I search for the pressure that gives CaAg2S2 (P-3m1) a lattice parameter a of 3.94 Å (tolerance 0.01 Å), calculating with PET-MAD-S 1.6 in UPET 0.3.1. I can only run the calculations at 0, 5, 10 and 20 GPa.

At 5 GPa the first run gives 4.09 Å. Pressure usually shortens the lattice parameters. With the current value too high, that points me to 20 GPa, and the run there gives 3.94 Å. This is close enough to 3.94 Å, and the search ends.